### Search over biaxial strain in the (001) plane for a chosen mean nearest-neighbour distance of KCdSb (P4/nmm)

This search looks for the biaxial strain in the (001) plane that brings the mean nearest-neighbour distance of KCdSb (P4/nmm) to 3.088 Å, to within 0.002 Å, using LDA calculations in SIESTA 5.4.2. The workflow accepts -3, -2, -1 and 0 % as settings and no others.

The initial run is made at 0 % and gives 3.103 Å. -1 % is chosen next because the value is too high and stretching a crystal usually moves its atoms apart. The calculation returns 3.088 Å. The target of 3.088 Å is met within the tolerance after two runs.